**Candidate point defects in crystals that contain tellurium for a prescribed change in volume per atom**

We seek a crystal with a change in volume per atom of 3.186 %, within 0.100 %, among 10 point defects in crystals that contain tellurium. Each candidate is calculated in turn with PBE+D3(BJ), using VASP. Previous calculations have determined the distance to the site's neighbours of all candidates. The table gives these results.

| candidate | crystal structure | defect | mean distance to neighbours (Å) |
|---|---|---|---|
| Ga3InTe2Se2 | P3m1 | As-doped, cell of 32 atoms | 2.48 |
| PtTeS | P3m1 | Bi-doped, cell of 27 atoms | 2.74 |
| ZrHfTeS3 | P3m1 | Nb-doped, cell of 24 atoms | 2.51 |
| In2TeSe | R3m | As-doped, cell of 28 atoms | 2.65 |
| WMoTe2S2 | P3m1 | 25% In | 3.29 |
| Hf5Te4Se6 | P3m1 | 6.67% In | 2.96 |
| Sb2Te3 | R-3m | Pb-doped, −1% biaxial strain in the (0001) plane, cell of 35 atoms | 3.18 |
| GaIn3Te4 | P3m1 | 8.33% Cd | 2.80 |
| Sb2TeSeS | R3m | Zn-doped, cell of 35 atoms | 2.31 |
| NbWTeSe3 | P3m1 | Ti-doped, cell of 24 atoms | 2.66 |

The choice among candidates rests on a trend seen earlier for point defects in crystals that contain tellurium. There, a larger change in volume per atom mostly accompanies a larger distance to the site's neighbours. For the first candidate, Pb-doped Sb2Te3, the change in volume per atom is -0.103 %. The target lies above this value. The next crystal should have a larger distance to the site's neighbours, and WMoTe2S2 with 25% In, at 3.29 Å, is chosen. Its result is 3.159 %. It meets the target of 3.186 % within the tolerance. The search ends after two runs.